A series of r2SCAN calculations in the unnamed plane-wave code was undertaken to establish the biaxial strain in the (10-10) plane at which the strain normal to the plane of AlN (P6_3/mmc) lies within 0.1 % of 1.3 %. Only the settings -1.5, -0.75, +0.75 and +1.5 % are open to calculation in the present work.

The initial run was made at -0.75 % and produced 0.7 %.

It is established that a crystal that is stretched in a plane usually gets thinner across it. Given that the value so far is too low, the next setting to examine is -1.5 %, and its result is 1.4 %.

The search is therefore complete, having required two runs in total.

Between the runs, an interpolation places the exact value of 1.3 % at about -1.393 %.